## How to find the biaxial strain in the (100) plane that gives Sn2BiSb3Te8 (Cm) a wanted density

Our question is simple to state: what biaxial strain in the (100) plane brings the density of Sn2BiSb3Te8 (Cm) to 6.628 g/cm³, to within 0.009 g/cm³? Calculations with rev-vdW-DF2 in VASP 6.6.1 will tell us. Runs are available at -1.5, -0.75, 0, +0.75 and +1.5 % and at no other settings.

We start at 0 % and get 6.587 g/cm³. A value that is too low can be corrected with some basic physics: stretching a crystal usually lowers its density. So we move to -0.75 %. This gives 6.631 g/cm³.

That result is close enough to 6.628 g/cm³, and we can stop. Exactly 6.628 g/cm³ would come at roughly -0.699 %, as interpolation between the runs shows.